The search concerned TiCu (P4/nmm): at which biaxial strain in the (100) plane would its mean nearest-neighbour distance be 2.5599 Å, within 0.0010 Å? It was carried out with r2SCAN+D3(BJ)-ATM in the unnamed plane-wave code. Calculations could be performed at -2.4, -1.2, 0, +1.2 and +2.4 %, and at these settings alone.

A first run was made at 0 %. It gave 2.5700 Å. The value obtained so far was too high. Since stretching a crystal usually moves its atoms apart, the next run used -1.2 %, which gave 2.5641 Å. A straight line through the last two runs reached the target at about -2.1 %. The nearest available setting was -2.4 %, which gave 2.5598 Å. With this value inside the tolerance, the search was complete after three runs.